We next determine the biaxial strain in the (0001) plane that gives Y2C (R-3m) a density of states near the Fermi level of 1.068 states/eV per atom, within 0.008 states/eV per atom, through a series of PBE calculations in Elk. We used structures that had previously been relaxed with PBEsol. Runs are available at 0, +1.5, +3 and +4.5 % and at no other settings.

At 0 %, the starting point, the result is 0.907 states/eV per atom. Because the first run was already at a limit of the range and came out too low, the remaining choices all fall on one side. +3 % was next in line and produced 1.009 states/eV per atom. The linear estimate based on the last two runs is about +4.7 %. Running at +4.5 %, the nearest setting on offer, gives 1.063 states/eV per atom. That result lies within the tolerance, and no further runs were needed. The search took three runs in total.